# Tuning the density of Li2TaNbO6 (R3) by pressure

Using PET-OMat-S in UPET, I searched for the pressure at which Li2TaNbO6 (R3) has a density of 5.851 g/cm³, within 0.030 g/cm³. My runs can be set up at 0, 2.5, 5, 7.5 and 10 GPa and nowhere else.

I started at 0 GPa, which gives 5.504 g/cm³. The current value is too low. From physics, pressure raises the density. The next setting is therefore 5 GPa, and there the value is 5.837 g/cm³. The result meets the target of 5.851 g/cm³ within the tolerance, so the search ends after two runs.